# Matching a target band gap within a set of crystals of space group Cmcm

The question addressed is which of 13 crystals of space group Cmcm reaches a band gap of 8.8 eV, within 0.3 eV. The band gap is obtained candidate by candidate from PBE calculations in CP2K. The calculations were performed on structures that had been relaxed with PBEsol beforehand.

For all candidates, the mean atomic mass is available in advance, as shown below.

| candidate | mean atomic mass (u) |
|---|---|
| Nb3N5 | 44 |
| SrBiIO2 | 91 |
| TaAgO3 | 67 |
| MnTe | 91 |
| Ni2AuSn | 108 |
| YRe2SiC | 100 |
| LiBF4 | 16 |
| CdBiClO2 | 78 |
| NaBF4 | 18 |
| AgBF4 | 32 |
| Al2SnO5 | 32 |
| SrNiTeO | 72 |
| Pt | 195 |

In earlier results for crystals of space group Cmcm, the crystals with a higher mean atomic mass mostly have a smaller band gap. The search makes use of this.

Nb3N5 is calculated first. Its band gap is 0.7 eV.

The value is below the target. A lower mean atomic mass is therefore sought, and LiBF4 (16 u) is calculated next, giving 8.6 eV.

Accordingly, this is the crystal sought, and the search is concluded.